Out of 10 crystals of space group Cmcm, we wanted the one whose density is 7.18 g/cm³, give or take 0.20 g/cm³. Each candidate was calculated in turn with PBEsol, using the unnamed plane-wave code. The table below gives the mean atomic mass of each candidate, which was known in advance.

| candidate | mean atomic mass (u) |
|---|---|
| SrBiIO2 | 91 |
| LaAu | 168 |
| GdYCuO4 | 53 |
| NiMoO4 | 36 |
| HfTi2AlN | 63 |
| FeSeO4 | 33 |
| KSn | 79 |
| TiAlAg2 | 73 |
| CaTeO4 | 39 |
| FePd6Pt | 111 |

Earlier results for crystals of space group Cmcm show that those with a higher mean atomic mass mostly have a higher density. That gives a sensible way to choose which candidate to try.

1. Starting with NiMoO4, the calculated density is 4.94 g/cm³.
2. The result is below the target. I therefore moved to a crystal with a higher mean atomic mass, namely HfTi2AlN (63 u), which gives 7.22 g/cm³.

That is close enough to 7.18 g/cm³, so the search stops with this crystal.